Using PBEsol in VASP 6.6.1, I looked for the strain along [111] under uniaxial stress at which the density of BAs (zinc blende) equals 5.226 g/cm³ to within 0.009 g/cm³. The settings available to me were limited to 0, +1.5, +3 and +4.5 %.

I began with +4.5 %, which gives 5.037 g/cm³. So far the value was too low. It is well established that stretching a crystal usually lowers its density, so the next setting to try was +3 %, and it gave 5.099 g/cm³.

The linear estimate from the last two runs is about -0.1 %. The nearest setting I can use is 0 %, which gives 5.221 g/cm³. That result lies within the tolerance, so three runs were all it took.

Here is the full record of those runs, in the order they were made.

```json
[
  {"strain (%)": 4.5, "density (g/cm³)": 5.037},
  {"strain (%)": 3, "density (g/cm³)": 5.099},
  {"strain (%)": 0, "density (g/cm³)": 5.221}
]
```